In this protocol the biaxial strain in the (001) plane is varied until the minimum direct gap of Sr2HfSnO6 (C2/m), calculated with TPSS in VASP 6.6.1, matches 4.21 eV within 0.02 eV. Before these calculations, the crystal structures had been relaxed with PBE. The setup permits computations at -1, 0, +1 and +2 %, and no further settings are included in the series.

The first run, at 0 %, gives 4.09 eV. The first value is below the target, and to learn which direction to take, we perform a second run at +1 %, where the result is 3.96 eV.

Drawing a straight line through the two most recent results, we estimate that the target is reached near −0.9 %. We therefore run at −1 %, the closest available setting, and obtain 4.20 eV. The result therefore agrees with the target of 4.21 eV within the tolerance, and no further runs are needed.